Adjusting biaxial strain in the (0001) plane to reach a set volume per atom for ZrTe2 (CdI2 type)

Calculations with LDA in SIESTA serve to determine the biaxial strain in the (0001) plane at which ZrTe2 (CdI2 type) reaches a volume per atom of 27.8 Å³, within 0.1 Å³. The accessible settings are limited to -2, -1, 0, +1 and +2 %, and no intermediate values can be run.

A first run at +2 % yields 29.0 Å³.

Because stretching a crystal usually gives it more volume, a value that is too high indicates which side to search next. The choice is +1 %, giving 28.6 Å³.

A straight line through the last two runs reaches the target at about −1.0 %. The nearest available setting is −1 %, which gives 27.8 Å³.

This meets the target of 27.8 Å³ within the tolerance, and no further runs are needed after three runs.